Finding the biaxial strain in its plane that gives ZrTe2 (single layer) a chosen maximum zone-centre phonon frequency without LO shift

The question here is at which biaxial strain in its plane the maximum zone-centre phonon frequency without LO shift of ZrTe2 (single layer) reaches 225.45 cm⁻¹, within 0.60 cm⁻¹. We answer it with PET-OMAD-S calculations in UPET. Keep in mind that runs are possible only at -1.5, -0.75, 0, +0.75 and +1.5 %, and at no other setting.

We begin at 0 %, which gives 224.33 cm⁻¹.

Too low so far, and one run doesn't tell us the direction. We try -1.5 % next and get 229.91 cm⁻¹.

Since the results at -1.5 % and 0 % fall on opposite sides of the target, we go to -0.75 %, between the two. That gives 227.22 cm⁻¹.

There is no setting left to try. Between -0.75 % and 0 %, which are neighbours, the result passes 225.45 cm⁻¹, but both runs fall outside the tolerance. We report 0 % as the closest, with 224.33 cm⁻¹, and note that a straight line between the two results gives about -0.29 %.